Search among films that contain silicon for a target work function

To find which of 11 films that contain silicon reaches a work function of 5.06 eV within 0.03 eV, we ran PBE calculations in Quantum ESPRESSO, one candidate at a time. The mean nearest-neighbour distance of each candidate was already known from earlier calculations and is listed below.

| candidate | crystal structure | film | mean nearest-neighbour distance (Å) |
|---|---|---|---|
| HfVSi4(010) | Amm2 | 5.4 Å | 2.497 |
| Ru2SiGe(100) | P2_1 | 4.8 Å | 2.435 |
| TiNiSiGe(100) | Pmn2_1 | 3.9 Å | 2.426 |
| ZrHfCo4Si4(010) | C2/m | 7.5 Å | 2.339 |
| PdSi(100) | Pnma | 8.4 Å | 2.429 |
| TiTaSi3Ge(100) | C2 | 6.4 Å | 2.564 |
| BaCaSi2(001) | – | 8 Å, Ba at the surface | 2.751 |
| Si3Sn3S2O10(010) | – | 10 Å, S at the surface | 1.908 |
| Pt2SiGe(010) | P2_1/m | 7.3 Å | 2.414 |
| WSi2(110) | I4/mmm | 9.1 Å | 2.535 |
| MnSi(001) | P2_13 | 4.5 Å | 2.359 |

We used a trend from earlier results for films that contain silicon: those with a larger mean nearest-neighbour distance mostly have a smaller work function. For Ru2SiGe(100), the first candidate, the result was 4.53 eV. Too low. The next candidate, ZrHfCo4Si4(010), had a smaller mean nearest-neighbour distance of 2.339 Å and came out at 4.54 eV. The value was below the target. We moved to a smaller mean nearest-neighbour distance and took Si3Sn3S2O10(010) (1.908 Å), which gave 5.50 eV. The search was closed after three runs without finding a suitable crystal. To reach 5.06 eV, the mean nearest-neighbour distance would have had to lie between 1.908 Å and 2.339 Å, going by the rule and the results obtained. The untried candidates all fell outside this range. The closest value recorded was 5.50 eV, for Si3Sn3S2O10(010).